The question for this entry: which of 12 crystals of three elements has a volume per atom of 25.8 Å³, within 0.6 Å³? We calculate the volume per atom with optB88-vdW in SIESTA 5.4.2, one candidate at a time. The candidates and their known mean atomic mass are listed in the table below.

```
candidate	structure	mean atomic mass (u)
Li2GaRh	F-43m	47
Hf3SnSe8	P-3m1	107
Li8S3O	Pm-3m	14
ZnCO3	R-3c	25
LuAlO3	R32	50
In4SbP3	P3m1	84
Be2SeS	P-4m2	32
Zr2GaC	P6_3/mmc	66
TiTa2W3	P2/m	160
K3NaF4	Pm-3m	27
Ti2PTe2	R-3m	76
ZnSn2Se3	I4/mmm	90
```

Earlier results for crystals of three elements show that those with a higher mean atomic mass mostly have a larger volume per atom. We use this to guide the choice among the candidates.

The first candidate is Li2GaRh. Its volume per atom comes out as 13.6 Å³.

To bring the value up we choose a higher mean atomic mass: Hf3SnSe8 has 107 u and gives 26.3 Å³.

This is within the tolerance, so the search ends with this crystal after two runs.